# Screening films with (11-20) faces by electron affinity

We look for a crystal with an electron affinity of 3.972 eV, within 0.050 eV. There are 8 films with (11-20) faces to choose from. Each candidate is calculated on its own, with PBEsol in the unnamed plane-wave code. Earlier calculations provide one more number per candidate, the band gap. See the table.

| candidate | crystal structure | film | band gap (eV) |
|---|---|---|---|
| Ga2AsN(11-20) | P3m1 | 3.6 Å | 2.1 |
| SrCdSnH2(11-20) | P3m1 | 7.1 Å | 0.7 |
| Sc2AlCu3O6(11-20) | – | 10 Å, Al at the surface | 2.2 |
| Al3GaP2N2(11-20) | P3m1 | 7.0 Å | 1.4 |
| ZnSe(11-20) | R3m | 4.0 Å | 2.6 |
| AlBiO3(11-20) | R3c | 5.4 Å | 2.3 |
| SiGe6C(11-20) | P3m1 | 3.8 Å | 0.5 |
| CoAs2O6(11-20) | P-31m | 4.8 Å | 0.2 |

Among films with (11-20) faces, the electron affinity is mostly smaller where the band gap is larger. This is known from earlier results. We choose candidates with it in mind.

The search begins with ZnSe(11-20), which gives 3.275 eV.

This falls short. We try Ga2AsN(11-20), with a smaller band gap of 2.1 eV. It gives 3.278 eV.

The result is too low, so we go to a smaller band gap. The next candidate is Al3GaP2N2(11-20) (band gap 1.4 eV). We get 3.943 eV.

This is the crystal we were looking for.